Which of these 14 crystals of three elements has a density of 5.262 g/cm³, give or take 0.100 g/cm³? We work through them one by one with r2SCAN+rVV10 runs in VASP. The candidates with their known mean atomic mass:

| candidate | structure | mean atomic mass (u) |
|---|---|---|
| KNa3Br4 | Pm-3m | 53.5 |
| Ge2SeS | Pmn2_1 | 64.1 |
| MgBe3Te4 | P-43m | 70.2 |
| KNiF3 | cubic perovskite | 31.0 |
| WMo3S8 | Imm2 | 60.7 |
| AlBN2 | P-62m | 16.5 |
| Ga3P2N | P3m1 | 47.5 |
| Cu4SO | P-43m | 50.4 |
| W2TeS3 | P3m1 | 98.6 |
| In2Ge2Te5 | P-3m1 | 112.5 |
| CdSnS2 | R3m | 73.8 |
| LiZnP | half-Heusler | 34.4 |
| ZnSnN2 | P-6m2 | 53.0 |
| YAlNi | P-62m | 58.2 |

Earlier work on crystals of three elements suggests a rule of thumb: where the mean atomic mass is higher, the density is mostly higher too. We follow it here.

We started with YAlNi. Its density comes out at 5.401 g/cm³.

Too high, so we chose ZnSnN2, with a lower mean atomic mass of 53.0 u. It gives 6.030 g/cm³.

Not what the rule of thumb predicted: ZnSnN2 is further off. Mean atomic mass isn't everything here. On to the next. Since the value exceeds the target, the next candidate is LiZnP, whose mean atomic mass is lower at 34.4 u. Its result is 3.724 g/cm³.

A straight line through the last two results puts the target at a mean atomic mass of about 46.8 u. Of those left, Ga3P2N (47.5 u) is closest, and it gives 4.623 g/cm³.

Too low, so we chose Cu4SO, with a higher mean atomic mass of 50.4 u. It gives 5.314 g/cm³.

That matches 5.262 g/cm³ within the tolerance, so this is our crystal.